## Finding a crystal with a chosen band gap among crystals of three elements

Here we have 10 crystals of three elements, and we look for one with a band gap of 1.05 eV, within 0.10 eV. The band gap is calculated for one candidate at a time with HSE03 in VASP. The crystal structures themselves come from an earlier relaxation with PBE+D3(BJ), a separate method. Here is the mean atomic mass of each candidate, which is already known:

| candidate | structure | mean atomic mass (u) |
|---|---|---|
| W2SeS3 | Pmn2_1 | 90.47 |
| MoSnSe4 | P-6m2 | 88.42 |
| MoSeS | R3m | 68.99 |
| TaInCl8 | P2 | 57.94 |
| LuYCl6 | C2 | 59.57 |
| NbBiBr8 | C2/m | 94.11 |
| TaSbCl8 | P2 | 58.63 |
| WMoS4 | Pm | 68.01 |
| NbBiCl8 | C2/m | 58.55 |
| CdSnS3 | R-3 | 65.46 |

We can use a trend seen in earlier results for crystals of three elements. Those with a higher mean atomic mass mostly have a smaller band gap, which tells us where to look. We start with WMoS4. Its band gap comes out as 1.22 eV. The value is above the target. We move to a higher mean atomic mass and pick MoSeS, with 68.99 u, which gives 1.02 eV. This crystal matches the target of 1.05 eV, so we are done after two runs.